### Finding the biaxial strain in the (0001) plane that gives Lu (hcp) the wanted product of resistivity and mean free path

I am looking for the biaxial strain in the (0001) plane at which the product of resistivity and mean free path of Lu (hcp) comes to 10.424 ×10⁻¹⁶ Ω m² (within 0.020 ×10⁻¹⁶ Ω m²), using r2SCAN in the unnamed plane-wave code. Runs are possible only at 0, +1, +2 and +3 %, so the answer has to come from these settings.

My first calculation was at 0 %. The result is 10.044 ×10⁻¹⁶ Ω m².

First run: extreme setting, value too low. Remaining settings lie on one side. Run at +2 % gives 10.355 ×10⁻¹⁶ Ω m².

The result is still short of the target, so I went further, to +3 %. The result there is 10.431 ×10⁻¹⁶ Ω m².

Since this is within the tolerance, no further runs were needed.